We sought to identify which of 11 crystals of two elements has a maximum zone-centre phonon frequency without LO shift of 398 cm⁻¹, to within 10 cm⁻¹, by calculating the maximum zone-centre phonon frequency without LO shift of one candidate at a time with PET-MAD-S 1.6 in UPET.

Prior calculations have established the volume per atom of all the candidates, and we summarise them as follows.

| candidate | volume per atom (Å³) |
|---|---|
| Ru3Mo5 (C2/m) | 14.87 |
| ScS (rock salt) | 17.70 |
| Al5Cu (Cmmm) | 14.97 |
| CuBr (zinc blende) | 22.52 |
| InF3 (R-3c) | 14.47 |
| Li2Ag (P6/mmm) | 15.92 |
| ZrZn3 (Cu3Au type) | 16.39 |
| SnP (rock salt) | 21.37 |
| ScAs (rock salt) | 20.62 |
| CdSb2 (P2_1/m) | 28.40 |
| Ta3W5 (Im-3m) | 16.62 |

Among crystals of two elements, earlier results show that a larger volume per atom generally goes with a lower maximum zone-centre phonon frequency without LO shift. This trend guided the choice of candidates.

ZrZn3 was calculated first, with a maximum zone-centre phonon frequency without LO shift of 230 cm⁻¹. Since the value was too low, InF3 was calculated next, its volume per atom of 14.47 Å³ being smaller. The result was 589 cm⁻¹. Joining the last two results by a straight line gives a volume per atom of approximately 15.49 Å³ for the target. The candidate nearest to this, Li2Ag (15.92 Å³), returned 398 cm⁻¹. As the value lies within the tolerance, this is the crystal sought, found after three runs.